### Search over biaxial strain in the (100) plane for a chosen band gap in PtSnS4 (P2/m)

The aim is to find the biaxial strain in the (100) plane at which the band gap of PtSnS4 (P2/m) reaches 1.49 eV, to within 0.03 eV. The band gap is calculated with HSE06@PBE in GPAW 26.7.0. All crystal structures were relaxed beforehand with PBE+D3(BJ). Calculations are available only at the following settings: -2, -1, 0, +1 and +2 %.

The first run, at 0 %, gives 1.27 eV. That falls short of the target, but one point alone does not indicate which way to go. A second run at -2 % gives 1.54 eV. The target is enclosed by the runs at -2 % and 0 %, so the search moves to -1 %. This gives 1.40 eV. No setting meets the tolerance. The neighbouring settings -2 % and -1 % give results on either side of the target of 1.49 eV, but neither is close enough. The nearer is -2 %, at 1.54 eV, and linear interpolation between the two places the target at about -1.6 %.